## A target Young's modulus among crystals that contain aluminium

The search covers 12 crystals that contain aluminium. The target is a Young's modulus of 41.86 GPa with a tolerance of 10.00 GPa, and each candidate is calculated singly with PET-MAD-S 1.6 in UPET 0.3.1.

Previous calculations have determined the formation energy of all candidates. The table gives these results.

| candidate | structure | formation energy (eV/atom) |
|---|---|---|
| Al3SbP2 | P3m1 | -0.50 |
| Al5As4P | I-4m2 | -0.64 |
| KNa3Al2In2 | P-4m2 | -0.04 |
| AlGa4As5 | I-4m2 | -0.48 |
| AlGaAg2Te4 | I-4 | -0.40 |
| ZnAlAsS | R3m | -0.82 |
| YAl2InN4 | P2/m | -1.06 |
| Al3Ga2As3P2 | R3m | -0.58 |
| BaAlGe | P-6m2 | -0.59 |
| AlGa5N6 | Cm | -0.84 |
| Al3GaSb2AsP | Pm | -0.39 |
| Al7As6P | R3m | -0.63 |

For crystals that contain aluminium, the Young's modulus has mostly decreased as the formation energy increased in earlier results. The choice of the next candidate follows this pattern. The search starts with AlGa5N6, which gives 283.72 GPa. The result is above the target. Moving to a higher formation energy leads to KNa3Al2In2, whose formation energy is -0.04 eV/atom. The calculation gives 37.10 GPa. With this result the sought crystal is found. The search is complete.